At what biaxial strain in the (111) plane does the volume per atom of SiC (zinc blende) reach 10.7 Å³, within 0.1 Å³? Calculations with PET-OMAD-S in UPET answer this. The choice of setting is limited to -3, -1.5, 0, +1.5 and +3 %.

At 0 %, the result is 10.3 Å³. Current value: too low. Because stretching a crystal usually gives it more volume, we move to +1.5 %. Result: 10.6 Å³. This meets the target, 10.7 Å³, within the tolerance. The search took two runs.